I used HSE06 in PySCF to find which of 12 crystals of space group P3m1 reaches a band gap of 1.29 eV. The tolerance was 0.10 eV, and each run covered one candidate. The geometries come from an earlier relaxation with PBE. That is not the method behind the values here. This table lists the known mean atomic mass of every candidate.

| candidate | mean atomic mass (u) |
|---|---|
| Pb2SbI | 165.8 |
| ScAl2InN4 | 33.7 |
| ZnSnN2 | 53.0 |
| Ga2SbAs | 84.0 |
| Pb2SbCl | 142.9 |
| GaAlN2 | 31.2 |
| HgSiSbN | 91.1 |
| ScGaN2 | 35.7 |
| Hg2PbSeS2 | 125.2 |
| Pb2SbBr | 154.0 |
| ZnCdHgS3 | 79.1 |
| Al2InAs3 | 65.6 |

Among crystals of space group P3m1, a higher mean atomic mass mostly goes with a smaller band gap. That is what earlier results show. It guided my choice here.

I started with HgSiSbN, which gives 0.00 eV. The result is below the target. I moved to a crystal with a lower mean atomic mass, ScGaN2 with 35.7 u. It comes out at 3.11 eV. A straight line through the last two points suggests a mean atomic mass of about 68.1 u. So I took Al2InAs3, at 65.6 u, the closest remaining match. That gives 1.34 eV. This is the one. The search among the crystals stops here.